Which of these 11 crystals of space group P1 has a density of 5.274 g/cm³, within 0.200 g/cm³? We calculate the density with PBEsol in VASP 6.6.1, one candidate at a time.

For every candidate we already know the mean atomic mass, as the following table shows.

| candidate | mean atomic mass (u) |
|---|---|
| MnIrB2P2 | 55.12 |
| Si6PbC | 48.47 |
| La9Pd5Pt | 131.82 |
| Zn4Si3GeN8 | 33.15 |
| Sc2Al4GaInO12 | 28.72 |
| Si2As3PO14 | 26.79 |
| Li3AlGa2S3O3 | 27.62 |
| Ta2NbW3C5 | 96.94 |
| Zn4Cd6Te3SeS6 | 79.51 |
| GaIn3S6 | 60.65 |
| Li6Sb2Se3S3 | 44.16 |

Earlier results for crystals of space group P1 suggest a trend: a higher mean atomic mass usually comes with a higher density. The choice of candidates follows this trend.

1. For Sc2Al4GaInO12, our first candidate, the calculation gives 4.301 g/cm³.
2. Too low. We therefore choose Li6Sb2Se3S3, with a higher mean atomic mass of 44.16 u, and obtain 3.524 g/cm³.
3. Here the rule of thumb fails: Li6Sb2Se3S3 takes us further from the target. The mean atomic mass alone does not decide the result, but we continue. We fell short, so next comes GaIn3S6, whose mean atomic mass of 60.65 u is higher. Its result is 4.062 g/cm³.
4. A linear estimate from the last two results points to a mean atomic mass near 97.80 u. The closest remaining candidate is Ta2NbW3C5 (96.94 u), which gives 14.112 g/cm³.
5. To bring the result down, we pick a crystal with a lower mean atomic mass, namely Zn4Cd6Te3SeS6 at 79.51 u. The calculation gives 5.248 g/cm³.

This crystal meets the target of 5.274 g/cm³ within the tolerance, so it is the one we were looking for. The search took five runs.